Tuning the lattice parameter a of W3Se4O5 (Amm2) by pressure

Calculations with rev-vdW-DF2 in VASP 6.6.1 were used to determine at which pressure the lattice parameter a of W3Se4O5 (Amm2) came to 3.732 Å, within 0.003 Å. The calculations were restricted to the settings 0, 0.5, 1, 1.5 and 2 GPa, and no other values were accessible.

The first value obtained, at 0 GPa, was 3.761 Å. The value so far was too high. Since pressure usually shortens the lattice parameters, the next run used 1 GPa, which gave 3.732 Å. This was within the tolerance, and the search ended there.